Finding a crystal with the right band gap among crystals that contain silicon

The task is to pick, from 11 crystals that contain silicon, the one whose band gap is 5.98 eV within 0.10 eV. We work through the candidates one by one, using PBEsol in VASP.

Each candidate's mean atomic mass is known in advance and appears in the table.

\begin{tabular}{lrr}
\hline
candidate & structure & mean atomic mass (u) \\
\hline
Si3SnC4 & P-43m & 31.4 \\
ZrSiGe2O8 & P2/m & 32.7 \\
Co3PdRuSi10 & Imm2 & 44.3 \\
MgGa2SiAs4 & Aem2 & 61.4 \\
ZrHfSi2O8 & Amm2 & 37.8 \\
Mg3SiGe2N6 & C2/m & 27.5 \\
TiV3Co4Si4 & Pm & 45.7 \\
Hf2WSiO8 & Imm2 & 58.1 \\
Pd3Pt5Si8 & Pm & 95.0 \\
VRuSi4 & P4/mmm & 44.1 \\
Ba2SiGeF12 & C2/m & 37.7 \\
\hline
\end{tabular}

A useful pattern from earlier results: among crystals that contain silicon, a higher mean atomic mass mostly comes with a smaller band gap. We will use this as a guide.

1. Starting with Pd3Pt5Si8, we get a band gap of 0.00 eV.
2. Since the value falls short, we look for a lower mean atomic mass. Ba2SiGeF12 has 37.7 u, and its result is 6.03 eV.

This crystal matches the target closely enough, and the search is complete.